The aim here is to find the strain along [001] under uniaxial stress that gives Ti3PtSi4 (Pm) a volume per atom of 15.09 Å³, within 0.01 Å³. I ran the calculations with PET-OMat-S in UPET. The settings are limited to -2, -1, 0, +1 and +2 %, so any run has to use one of them.

The first run, at 0 %, gave 14.98 Å³. At this point the result was too low. It is known that stretching a crystal usually gives it more volume, and that told me which side to search on. The next setting was +1 %, with a result of 15.03 Å³.

Following a straight line through the last two runs leads to about +2.2 %. The nearest available setting, +2 %, gave 15.09 Å³. Since this lies within the tolerance, no further runs were needed. The search took three runs in total.